Which of 11 crystals that contain fluorine has a maximum zone-centre phonon frequency without LO shift of 359.73 cm⁻¹, within 20.00 cm⁻¹? To answer this, the maximum zone-centre phonon frequency without LO shift is calculated candidate by candidate at the LDA level using SIESTA 5.4.2.

The table below gives the mean nearest-neighbour distance of each candidate, taken from previous calculations.

```json
[
  {"candidate": "MgHfF6", "structure": "R-3", "mean nearest-neighbour distance (Å)": 1.9460},
  {"candidate": "TiSnF6", "structure": "Fm-3m", "mean nearest-neighbour distance (Å)": 1.9196},
  {"candidate": "CoF2", "structure": "rutile", "mean nearest-neighbour distance (Å)": 1.9551},
  {"candidate": "ZnF2", "structure": "rutile", "mean nearest-neighbour distance (Å)": 1.9842},
  {"candidate": "ZnTlF3", "structure": "cubic perovskite", "mean nearest-neighbour distance (Å)": 2.1904},
  {"candidate": "AgF", "structure": "CsCl type", "mean nearest-neighbour distance (Å)": 2.5245},
  {"candidate": "NaBrF", "structure": "I4/mmm", "mean nearest-neighbour distance (Å)": 2.2644},
  {"candidate": "BiTeF", "structure": "P6_3mc", "mean nearest-neighbour distance (Å)": 2.6857},
  {"candidate": "PdF2", "structure": "rutile", "mean nearest-neighbour distance (Å)": 2.0518},
  {"candidate": "MgF2", "structure": "rutile", "mean nearest-neighbour distance (Å)": 1.9592},
  {"candidate": "Cd3Br4F2", "structure": "I4/mmm", "mean nearest-neighbour distance (Å)": 2.3899}
]
```

Earlier results for crystals that contain fluorine indicate that those with a larger mean nearest-neighbour distance mostly have a lower maximum zone-centre phonon frequency without LO shift, and this trend guides the choice of candidates. The first candidate, ZnF2, gives a maximum zone-centre phonon frequency without LO shift of 545.72 cm⁻¹. The result is above the target, so NaBrF, with a larger mean nearest-neighbour distance of 2.2644 Å, is calculated next and gives 372.27 cm⁻¹. Agreement with 359.73 cm⁻¹ is achieved within the tolerance, identifying this crystal as the one sought.